PBE calculations in the unnamed code, one candidate at a time, seek a formation energy of -1.606 eV/atom (within 0.090 eV/atom) among 12 crystals of four elements. Earlier calculations give the following values of volume per atom for the candidates:

| candidate | volume per atom (Å³) |
|---|---|
| Li2GaInO4 (P-3m1) | 12.53 |
| ZrTiPb2O6 (R3m) | 13.87 |
| Al6As3P2N (P31m) | 19.85 |
| BaLiTiH6 (F-43m) | 13.70 |
| CrAlCdS4 (Imma) | 19.71 |
| Ba2TaSbO6 (P4/mmm) | 15.54 |
| Mg3AlGaO6 (R3m) | 11.17 |
| ScGaAu2O4 (P-3m1) | 13.31 |
| Fe3NiSb3As5 (Pm) | 17.48 |
| FeSnBi2O6 (Cm) | 15.04 |
| Sr2HfTiO6 (Pmm2) | 13.45 |
| InAuSnO4 (Pmc2_1) | 13.83 |

Earlier results for crystals of four elements show that a larger volume per atom mostly goes with a higher formation energy. This guides the choice among the candidates.

The first candidate is FeSnBi2O6, with a formation energy of -1.173 eV/atom. The result is too high, so InAuSnO4 follows, with a smaller volume per atom of 13.83 Å³. It yields -1.052 eV/atom. InAuSnO4 moved the result away from the target, so the volume per atom is not the only factor. The search continues. To bring the value down, Li2GaInO4 with a smaller volume per atom (12.53 Å³) is calculated next: -1.656 eV/atom. The result is within the tolerance, and this crystal is the one sought.